**Which of the crystals of three elements meets a set density**

Target: a density of 13.3 g/cm³, within 0.3 g/cm³, from a pool of 10 crystals of three elements. Each run covers one candidate, using SevenNet-l3i5 in SevenNet.

The candidates and their known mean atomic masses are as follows.

```
candidate	structure	mean atomic mass (u)
Al3InN4	P3m1	31.47
SnPb3S4	Pm-3m	108.57
Pd3Pt3Si2	Pmmm	120.08
Mg5Te4S	R3m	66.40
CdSiP2	P-4m2	50.61
TaNb2C3	Amm2	67.13
TaNb2In	P2/m	120.40
NaYbS2	R-3m	65.04
In3AsP2	P3m1	80.22
CsPbCl3	cubic perovskite	89.29
```

Earlier results for crystals of three elements show that those with a higher mean atomic mass mostly have a higher density. This guides the choice of candidates.

For Al3InN4, the first candidate, the result is 4.4 g/cm³. The value lies below the target. Next is Pd3Pt3Si2, whose mean atomic mass of 120.08 u is higher, and it gives 13.5 g/cm³. With this result, the crystal that was looked for is found after two runs.